Among 10 crystals of space group Imm2, one is sought whose maximum zone-centre phonon frequency without LO shift equals 319.4 cm⁻¹ to within 9.0 cm⁻¹. Candidates are calculated in turn with PBEsol, using VASP.

Listed below is the volume per atom of each candidate, as found in earlier calculations.

| candidate | volume per atom (Å³) |
|---|---|
| Al4GaP5 | 20.4 |
| Al5As4P | 22.4 |
| Ga2InSb2As | 28.5 |
| Ga2In3As2P3 | 24.2 |
| ScAl2GaO6 | 9.3 |
| GaIn2As2P | 25.3 |
| CdHg2S3 | 25.3 |
| Al5SbAs2P2 | 23.0 |
| Ga3AsPN | 17.6 |
| Si9Ge | 20.3 |

Within crystals of space group Imm2, earlier calculations show that a lower maximum zone-centre phonon frequency without LO shift mostly accompanies a larger volume per atom. Candidates are chosen with this in mind.

1. For Ga3AsPN, the first candidate, the calculation yields 456.6 cm⁻¹.
2. Since the value is too high, Al5As4P is calculated next, its volume per atom (22.4 Å³) being larger. The result is 419.6 cm⁻¹.
3. This is too high, so a crystal with a larger volume per atom is taken next: GaIn2As2P, whose volume per atom is 25.3 Å³. It gives 319.3 cm⁻¹.

Its value lies within the tolerance, and this crystal is accordingly the one that was sought. The search required three runs.